Finding the biaxial strain in the (010) plane at which Li2Ga (Cmcm) reaches a target mean nearest-neighbour distance

Target: a mean nearest-neighbour distance of 2.6508 Å ± 0.0007 Å for Li2Ga (Cmcm). Runs with PBEsol in GPAW vary the biaxial strain in the (010) plane until the target is met. Runs are possible only at 0, +0.5, +1 and +1.5 %.

Starting at +1 %, the calculation returns 2.6594 Å.

Because stretching a crystal usually moves its atoms apart, a value that is too high calls for a step toward 0 %. That run yields 2.6511 Å. That is within the tolerance. The search ends after two runs.